Among 12 films with (110) faces, we look for one with a work function of 5.19 eV, within 0.06 eV. Each candidate is calculated in turn, using r2SCAN in VASP 6.6.1.

The following table collects the mean nearest-neighbour distance of the candidates, as found in earlier calculations.

| candidate | crystal structure | film | mean nearest-neighbour distance (Å) |
|---|---|---|---|
| AlNiCu(110) | I4mm | 4.1 Å | 2.4034 |
| PtSn4(110) | Ccce | 5.6 Å | 2.6834 |
| ZrHfSi2(110) | P4/mmm | 5.3 Å | 2.7038 |
| TiRu2Sn(110) | Heusler | 8.8 Å | 2.5898 |
| SnSe(110) | rock salt | 10.5 Å | 2.8758 |
| LiHg(110) | CsCl type | 9.2 Å | 2.8222 |
| ScS(110) | rock salt | 7.3 Å | 2.5393 |
| NbMo(110) | CsCl type | 9.0 Å | 2.7241 |
| NaLi(110) | – | 10 Å, Na at the surface | 2.9651 |
| Cs2PdPt2Se4(110) | Fmmm | 11.4 Å | 2.6959 |
| CaB6(110) | Pm-3m | 11.7 Å | 1.8541 |
| AlRu2W(110) | Heusler | 10.7 Å | 2.5692 |

Among films with (110) faces, a larger mean nearest-neighbour distance has mostly gone together with a smaller work function in earlier results, and we use this to choose. The first candidate is NaLi(110), with a work function of 3.22 eV. The result lies below the target. We therefore move to CaB6(110), with a smaller mean nearest-neighbour distance of 1.8541 Å, and obtain 5.16 eV. So this crystal is the answer, matching 5.19 eV closely enough.